Objective: the thickness of a film with (110) faces at which AgGaS2 (I-42d) has an electron affinity of 4.216 eV, to within 0.020 eV. Method: rev-vdW-DF2 as implemented in VASP. The calculations used structures relaxed at the r2SCAN level. Calculations are available only at the following settings: 6, 8, 10 and 12 Å.

Starting at 12 Å, the calculation returns 4.573 eV. With the first result, obtained at the end of the range, exceeding the target, the remaining candidates all lie on one side. 10 Å follows and yields 4.502 eV. Proceeding in the same direction to 8 Å gives 4.457 eV. The target is not yet reached, though the direction is correct. At 6 Å the result is 4.219 eV. With this result inside the tolerance, the search concludes after four runs.